### A wanted density of states near the Fermi level among films with (001) faces that contain cobalt: search notes

Among 12 films with (001) faces that contain cobalt, I want the one whose density of states near the Fermi level comes to 0.768 states/eV per atom within 0.030 states/eV per atom. The density of states near the Fermi level is calculated with PBEsol in the unnamed code, candidate by candidate. I collect the mean nearest-neighbour distance of each candidate from earlier calculations in the table below.

| candidate | crystal structure | film | mean nearest-neighbour distance (Å) |
|---|---|---|---|
| CoRuSi2(001) | P2_1 | 13.7 Å | 2.3231 |
| Co(001) | fcc | 19.1 Å | 2.4307 |
| CoNiSiGe(001) | – | 9 Å, Co at the surface | 2.3099 |
| Co3B(001) | Pnma | 10.9 Å | 1.9781 |
| Co2PdRuSi4(001) | – | 9 Å, Pd at the surface | 2.3386 |
| CoNi3Si4(001) | – | 11 Å, Co at the surface | 2.2448 |
| FeCo(001) | Imma | 15.9 Å | 2.3970 |
| MnCo3Ru2(001) | – | 12 Å, Mn at the surface | 2.3893 |
| CoNi2RuSi2Ge2(001) | – | 9 Å, Ru at the surface | 2.3506 |
| FeCoMoB4(001) | – | 12 Å, Fe at the surface | 1.9320 |
| Co2Ni2CuPt(001) | – | 10 Å, Cu at the surface | 2.4799 |
| FeCo2Cu(001) | – | 8 Å, Cu at the surface | 2.3581 |

In earlier results for films with (001) faces that contain cobalt, mean nearest-neighbour distances and densities of states near the Fermi level mostly rise together, a larger mean nearest-neighbour distance with a higher density of states near the Fermi level. That guides which candidate I try. I begin with Co2Ni2CuPt(001) and get 1.131 states/eV per atom. Above target, so I go to CoNiSiGe(001), with a smaller mean nearest-neighbour distance of 2.3099 Å, and get 0.459 states/eV per atom. Taking the last two results as a straight line, the target lies at a mean nearest-neighbour distance near 2.3881 Å, so I calculate MnCo3Ru2(001) (2.3893 Å) next: 1.406 states/eV per atom. The linear estimate from the last two results is a mean nearest-neighbour distance of roughly 2.3358 Å. The closest remaining candidate is Co2PdRuSi4(001), at 2.3386 Å. Result: 0.638 states/eV per atom. Linear estimate: a mean nearest-neighbour distance of about 2.3472 Å. Among the remaining crystals CoNi2RuSi2Ge2(001) comes closest at 2.3506 Å. It gives 0.412 states/eV per atom. For CoNi2RuSi2Ge2(001) the value went the wrong way despite its mean nearest-neighbour distance, so the rule of thumb does not hold every time. The search continues. Since the value is too low, I pick FeCo2Cu(001), whose mean nearest-neighbour distance is larger at 2.3581 Å. Result: 0.795 states/eV per atom. It matches 0.768 states/eV per atom within the tolerance, so this is the crystal I wanted.